The aim was to find the pressure at which the volume per atom of NbV2Si6 (C222) reached 12.967 Å³, within 0.020 Å³. This was answered with MACE-MPA-0 calculations in MACE. Only the settings 0, 2, 4 and 6 GPa were available for the runs.

The run at 0 GPa came first and gave 13.322 Å³.

The next setting, 2 GPa, was chosen on the side indicated by the fact that pressure lowers the volume per atom, as the value so far was too high. It gave 13.195 Å³.

From the last two runs, a linear estimate pointed to about 5.6 GPa. At 6 GPa, the nearest setting available, the result was 12.967 Å³.

This was within the tolerance, and the search ended after three runs.